Locating a chosen surface energy among films with (100) faces that contain silver

The task is to find, among 9 films with (100) faces that contain silver, one whose surface energy is 0.938 J/m² within 0.020 J/m². Candidates are calculated one by one with EAM, using LAMMPS. Earlier calculations give the mean nearest-neighbour distance of each candidate, as listed in the following table.

| candidate | crystal structure | film | mean nearest-neighbour distance (Å) |
|---|---|---|---|
| Co2Cu4Ag(100) | C2/m | 5.3 Å | 2.53 |
| Al4Ag(100) | C2/m | 4.1 Å | 2.78 |
| TiAgPd2(100) | Pmmn | 4.6 Å | 2.67 |
| AgAu5(100) | C2/m | 7.2 Å | 2.81 |
| Ag3Pd(100) | Pnnm | 7.5 Å | 2.78 |
| AlAg(100) | P2/m | 3.7 Å | 2.77 |
| NiCu2Ag(100) | I-4m2 | 5.5 Å | 2.58 |
| AlAg3(100) | Pmmn | 6.9 Å | 2.84 |
| Ag2Pd(100) | C2/m | 8.5 Å | 2.75 |

Within films with (100) faces that contain silver, earlier results show the surface energy mostly falling as the mean nearest-neighbour distance rises, so that a larger mean nearest-neighbour distance points to a lower surface energy. This guides the selection.

The search starts with Al4Ag(100). Its surface energy is 1.128 J/m². This is too high, so a crystal with a larger mean nearest-neighbour distance comes next: AlAg3(100), with 2.84 Å. It gives 0.943 J/m². Since this falls within the tolerance, the search is complete and this crystal is the answer.